## Screening crystals that contain nitrogen by effective hole mass

To find which of 10 crystals that contain nitrogen reaches an effective hole mass of 0.40 mₑ within 0.01 mₑ, calculations with PBE in SIESTA 5.4.2 are made candidate by candidate. The structures used here had been relaxed beforehand with r2SCAN. For each candidate, earlier calculations give the minimum direct gap shown in the table.

| candidate | minimum direct gap (eV) |
|---|---|
| Sc3InN4 (P2_1/m) | 0.889 |
| ScGa2BN4 (P3m1) | 2.608 |
| Ba3Si6N2O12 (P-3) | 5.152 |
| LuZrNO2 (Pmma) | 1.167 |
| Sc4InN5 (C2/m) | 1.336 |
| YAlN2 (P4/nmm) | 0.317 |
| Sc3AlIn3N7 (Cm) | 1.360 |
| YZrNO2 (Pmma) | 1.103 |
| GaAlN2 (P3m1) | 2.719 |
| ScIn2BN4 (P3m1) | 0.778 |

Since earlier results for crystals that contain nitrogen show a larger minimum direct gap mostly going with a larger effective hole mass, the candidates are chosen accordingly. Calculated first, Ba3Si6N2O12 gives 1.88 mₑ. Too high a result calls for a smaller minimum direct gap, and YAlN2, with 0.317 eV, gives 0.40 mₑ. The crystal thus meets the target within the tolerance, and the search ended.